Among 12 gallium-doped crystals, one with a substitution energy of 0.677 eV is sought. The tolerance is 0.060 eV. Candidates are calculated one after another with PET-OMAD-S+D3(BJ) in UPET 0.3.1.

The following table gives the distance to the site's neighbours of each candidate. The values come from earlier calculations.

```
candidate   crystal structure                      defect  mean distance to neighbours (Å)
GeC                      P3m1  Ga-doped, cell of 30 atoms                            2.005
Si7Ge6C                    R3  Ga-doped, cell of 28 atoms                            2.379
ZnCu2GeS4               I-42m  Ga-doped, cell of 40 atoms                            2.262
Ru4Si3Ge                   R3  Ga-doped, cell of 32 atoms                            2.691
Cu2ZnSnSe4                I-4  Ga-doped, cell of 32 atoms                            2.435
ZnCd3Se4                P-43m  Ga-doped, cell of 32 atoms                            2.423
In5As4P                   R3m  Ga-doped, cell of 30 atoms                            2.452
Cu2ZnSnS4               I-42m  Ga-doped, cell of 32 atoms                            2.294
AlInAsP                  P3m1  Ga-doped, cell of 36 atoms                            2.431
SiC                    P6_3mc  Ga-doped, cell of 48 atoms                            1.973
SiGe3O8                  Pmmm  Ga-doped, cell of 48 atoms                            1.915
Hg2TeSe                   R3m  Ga-doped, cell of 28 atoms                            2.498
```

The choice of candidates is guided by earlier results. For gallium-doped crystals, those with a larger distance to the site's neighbours mostly have a lower substitution energy.

The first candidate is Ga-doped Cu2ZnSnS4. Its substitution energy comes out as 0.447 eV.

The target is higher than this. A smaller distance to the site's neighbours is needed. Ga-doped ZnCu2GeS4, with 2.262 Å, yields -0.785 eV.

The value for Ga-doped ZnCu2GeS4 moved away from the target. This shows that the distance to the site's neighbours is only part of the picture. The search proceeds. Since the result is too low, Ga-doped SiGe3O8 is taken next, with its smaller distance to the site's neighbours of 1.915 Å. It gives 0.655 eV.

This value is close enough to the target. No further crystal is checked.